My goal was an electron mean free path at 300 K of 38.80 nm for Cu (fcc), within 0.06 nm, by adjusting the biaxial strain in the (001) plane. I did the calculations in the unnamed plane-wave code at the r2SCAN level. Of all the settings, only 0, +0.75, +1.5 and +2.25 % are open to me for runs.

The first calculation was at +1.5 %. It came out at 39.20 nm.

The value was above the target. Since a single run doesn't show the direction, I made a second one at +2.25 %, which gave 38.81 nm.

That falls within the tolerance, so I did not need further runs. It took two runs in all.